### Finding a target mean nearest-neighbour distance among crystals that contain bismuth

Which of these 9 crystals that contain bismuth has a mean nearest-neighbour distance of 2.66 Å, to within 0.03 Å? We find out by calculating candidates one after another with PET-OMat-S in UPET 0.3.1. For reference, the known values of mean atomic mass are:

| candidate | mean atomic mass (u) |
|---|---|
| NbSi2BiO8 (I-4m2) | 40.5 |
| InCu3AgBi (P-6m2) | 103.7 |
| BiSb (zinc blende) | 165.4 |
| Ag2Bi2SeS3 (R-3m) | 101.1 |
| Ga2In2BiP3 (Cm) | 83.9 |
| Zr4Co4BiSb3 (P-43m) | 97.9 |
| CuBiS2 (R3m) | 84.2 |
| AlBiO3 (R3m) | 56.8 |
| CuBiTeSe (Pmc2_1) | 119.8 |

Earlier results for crystals that contain bismuth show that a higher mean atomic mass mostly goes with a larger mean nearest-neighbour distance. We use that to guide the choice.

Starting with Ga2In2BiP3, we get a mean nearest-neighbour distance of 2.49 Å.

Below target, so on to Ag2Bi2SeS3, where the mean atomic mass is higher (101.1 u). It gives 2.82 Å.

A linear estimate from the last two points lands at about 92.8 u for mean atomic mass. The closest remaining candidate is Zr4Co4BiSb3 (97.9 u), which gives 2.64 Å.

The search is done, since this crystal is the match. Total: three runs.